Adjustment of the maximum zone-centre phonon frequency without LO shift of TiZnO3 (R-3) by variation of the biaxial strain in the (0001) plane

Sought is the biaxial strain in the (0001) plane at which TiZnO3 (R-3) has a maximum zone-centre phonon frequency without LO shift of 673 cm⁻¹ (within 2 cm⁻¹). Calculations with r2SCAN in the unnamed plane-wave code are used for this. The runs are restricted to -1.2, 0, +1.2 and +2.4 %.

First, 0 % is tried. This gives 705 cm⁻¹. The result is too high, and the direction cannot be told from a single run. At -1.2 %, 721 cm⁻¹ is then found. A straight line through the last two runs reaches the target at about +2.4 %. The nearest available setting, +2.4 %, gives 674 cm⁻¹. The result lies close enough to the target, and no further runs are needed. In total, three runs were made.